Which of 16 crystals of four elements has a minimum direct gap of 3.12 eV, within 0.10 eV? Calculations in VASP 6.6.1 with PBEsol answer this, one candidate after another. The table below gives the formation energy for each candidate. These values come from earlier calculations.

```json
[
  {"candidate": "TaAlN2O (C2/m)", "formation energy (eV/atom)": -1.492},
  {"candidate": "MgH2SO5 (C2/c)", "formation energy (eV/atom)": -1.798},
  {"candidate": "ZnAlGaSe4 (I-4)", "formation energy (eV/atom)": -0.704},
  {"candidate": "Mg6WSeO12 (R-3)", "formation energy (eV/atom)": -2.334},
  {"candidate": "AlGaBi2O6 (R3)", "formation energy (eV/atom)": -1.906},
  {"candidate": "Zn5Te2Se2S (Imm2)", "formation energy (eV/atom)": -0.555},
  {"candidate": "RbYBr2Cl2 (R3m)", "formation energy (eV/atom)": -2.064},
  {"candidate": "CsLiMoO4 (Cm)", "formation energy (eV/atom)": -2.100},
  {"candidate": "Sc3SbTe5Se (Cm)", "formation energy (eV/atom)": -0.949},
  {"candidate": "SrSc2ZrO6 (P4/mmm)", "formation energy (eV/atom)": -2.984},
  {"candidate": "MgZn3Se2S2 (Cmm2)", "formation energy (eV/atom)": -0.863},
  {"candidate": "Zn4Cd3Se3S4 (R3m)", "formation energy (eV/atom)": -0.651},
  {"candidate": "AlGa7As5P3 (Pm)", "formation energy (eV/atom)": -0.357},
  {"candidate": "LaTaSi2O8 (I-4m2)", "formation energy (eV/atom)": -2.950},
  {"candidate": "NaScZr2O6 (Pmm2)", "formation energy (eV/atom)": -3.084},
  {"candidate": "ZnBeHgS3 (P3m1)", "formation energy (eV/atom)": -0.596}
]
```

For crystals of four elements, earlier results link formation energy and minimum direct gap. When the formation energy is higher, the minimum direct gap is mostly smaller. This guides the search. First, NaScZr2O6 is calculated. Its minimum direct gap is 3.33 eV. The result is too high. The search moves to a higher formation energy. The next candidate is LaTaSi2O8, at -2.950 eV/atom. It yields 3.16 eV. The value meets the target of 3.12 eV. The search ends with this crystal.